The question was which of 12 yttrium-doped crystals had a change in volume per atom of 1.1 %, within 0.2 %. The change in volume per atom was calculated for one candidate at a time with PET-OMat-S in UPET 0.3.1. The following table lists the distance to the site's neighbours of every candidate, as obtained in earlier calculations.

```
candidate  crystal structure                                                              defect  mean distance to neighbours (Å)
LaAuPb                P6_3mc                                           Y-doped, cell of 24 atoms                            3.519
ThTc2Si2              I4/mmm  Y-doped, +1.6% biaxial strain in the (001) plane, cell of 25 atoms                            3.292
NbSi3C4                 P3m1                                           Y-doped, cell of 32 atoms                            2.270
ScGaN2                  R-3m                                           Y-doped, cell of 28 atoms                            2.317
ZrNbO4                 P-4m2                                           Y-doped, cell of 24 atoms                            2.255
ZrO2                P4_2/nmc                                           Y-doped, cell of 24 atoms                            2.281
CuScO2              P6_3/mmc                                           Y-doped, cell of 32 atoms                            2.242
ThWB4                   Cmmm                                           Y-doped, cell of 24 atoms                            2.892
Mg2Zn3O5                R-3m                                           Y-doped, cell of 40 atoms                            2.230
CaF2                fluorite                                           Y-doped, cell of 24 atoms                            2.332
La2Ti2O7              Cmc2_1                                           Y-doped, cell of 44 atoms                            2.712
BaTiO3                  Amm2                                           Y-doped, cell of 40 atoms                            2.803
```

The choice of candidates followed earlier results for yttrium-doped crystals, in which a larger distance to the site's neighbours mostly came with a smaller change in volume per atom.

For the first candidate, Y-doped ScGaN2, the result was 2.2 %.

The result was too high, so a crystal with a larger distance to the site's neighbours was taken next: Y-doped La2Ti2O7, whose distance to the site's neighbours is 2.712 Å. It gave -1.3 %.

The straight line through the last two points reached the target at a distance to the site's neighbours near 2.441 Å. The next candidate was therefore Y-doped CaF2, whose distance to the site's neighbours is 2.332 Å. It gave 1.4 %.

The search stopped at this point. Its guiding rule, applied to the results obtained so far, pointed to a distance to the site's neighbours between 2.332 Å and 2.712 Å. No untried candidate had a distance to the site's neighbours in that interval. The nearest value found was 1.4 %, for Y-doped CaF2.